### Screening of crystals of space group C2/m by density

Among 16 crystals of space group C2/m, the one with a density of 3.954 g/cm³, within 0.200 g/cm³, was sought. The density was calculated for one candidate at a time with PET-OMAD-S in UPET 0.3.1. Known values of mean atomic mass for the candidates are given in the table.

| candidate | mean atomic mass (u) |
|---|---|
| Pb4Te2SeS | 149.4 |
| Y2Sc3N5 | 38.3 |
| Ru3WO8 | 51.3 |
| Ge5Sn2S7 | 58.9 |
| W3Mo2Si10 | 68.3 |
| Lu2Si2O7 | 47.1 |
| CaMg2C3N6 | 17.4 |
| TaNb5C2N4 | 60.5 |
| Sr4ScNbSe8 | 80.0 |
| ZrTaN2 | 75.0 |
| Si2GeC3 | 27.5 |
| InSn | 116.8 |
| NaCu3Ru2S6 | 50.7 |
| Cd4Te3Se | 113.9 |
| Cd3SnTe2Se2 | 108.6 |
| LaYN2 | 64.0 |

For crystals of space group C2/m, earlier results indicate that the density is mostly higher where the mean atomic mass is higher. This was taken into account when the candidates were chosen.

For InSn, the first candidate, the calculation gave 7.469 g/cm³.

Too high a result led to the choice of a crystal with a lower mean atomic mass, namely TaNb5C2N4 (60.5 u), which yielded 9.368 g/cm³.

The result for TaNb5C2N4 moved away from the target, contrary to the rule of thumb, so the mean atomic mass does not alone determine the outcome. The search was continued. A crystal with a lower mean atomic mass was needed after this high value, and CaMg2C3N6, at 17.4 u, was calculated, giving 2.436 g/cm³.

A straight line through the last two results places the target at a mean atomic mass of about 26.8 u. Of the remaining candidates, Si2GeC3 comes nearest (27.5 u), and it gave 3.933 g/cm³.

This crystal was therefore identified as the one sought, after four runs.